For GeSb2Te4 (R3m), we want the biaxial strain in the (0001) plane at which its in-plane stress equals -1.5 GPa within 0.2 GPa. Runs with r2SCAN+rVV10 in the unnamed code settle this. Calculations were possible only at -2, -1, +1 and +2 %.

The first run, at +2 %, gives 1.5 GPa. The value so far is too high. Since more stretching needs more tensile stress, the next setting should lie on the side that corrects this, so we try -1 %, which gives -0.9 GPa. A linear estimate from the last two runs puts the target near -1.8 %, so we run at -2 %, the closest setting available, and get -1.8 GPa. The settings -2 % and -1 % are neighbours, and the target of -1.5 GPa lies between their results, yet neither result falls within the tolerance. The closer of the two is -2 %, with -1.8 GPa. A straight line between the two results reaches -1.5 GPa at about -1.7 %.